The target is a strain normal to the plane of 1.0 % for Sc4AlInFe2 (Pmmm), with a tolerance of 0.2 %. The setting varied is the biaxial strain in the (010) plane. Each run uses MACE-MPA-0 in MACE. Calculations are available only at -2.4, -1.2, +1.2 and +2.4 %.

The first run is at +2.4 %. It gives −1.6 %. A result that is too low calls for a change of setting. The change is chosen because a crystal that is stretched in a plane usually gets thinner across it. −1.2 % is taken next. It yields 1.0 %. This value is close enough to the target. The search is complete.